At which strain along [1-100] under uniaxial stress does the volume per atom of BN (P6_3/mmc) reach 9.06 Å³, within 0.01 Å³? Calculations with rev-vdW-DF2 in Quantum ESPRESSO answer this. Only the values 0, +1.2, +2.4 and +3.6 % can be sampled in the calculations.

The search begins at 0 %, which gives 8.96 Å³.

The value so far is too low. We know that stretching a crystal usually gives it more volume. The next run therefore used +2.4 %. It gave 9.14 Å³.

A linear estimate from the last two runs puts the target near +1.3 %. The closest setting is +1.2 %. It gives 9.06 Å³.

This result lies close enough to the target of 9.06 Å³. The search stops after three runs.